Screening crystals with the wurtzite structure for a target density

To find which of 10 crystals with the wurtzite structure has a density of 5.695 g/cm³ within 0.100 g/cm³, I calculated the density for one candidate at a time with SCAN in GPAW. The mean atomic mass is already known for every candidate, as listed below.

| candidate | mean atomic mass (u) |
|---|---|
| AgI | 117.39 |
| SiC | 20.05 |
| AlAs | 50.95 |
| InP | 72.90 |
| AlN | 20.49 |
| SnC | 65.36 |
| InSb | 118.29 |
| BeO | 12.51 |
| GaN | 41.87 |
| AlP | 28.98 |

A rule of thumb from earlier work on crystals with the wurtzite structure: where the mean atomic mass is higher, the density is mostly higher. This guides the choice here. The first candidate is InP, and its density comes out at 4.752 g/cm³. Too low. A higher mean atomic mass should help, so AgI is next, with a mean atomic mass of 117.39 u, and it gives 5.516 g/cm³. The result is below the target, so I moved to a crystal with a higher mean atomic mass, namely InSb (118.29 u). That gives 5.720 g/cm³. So this crystal is the one, found after three runs.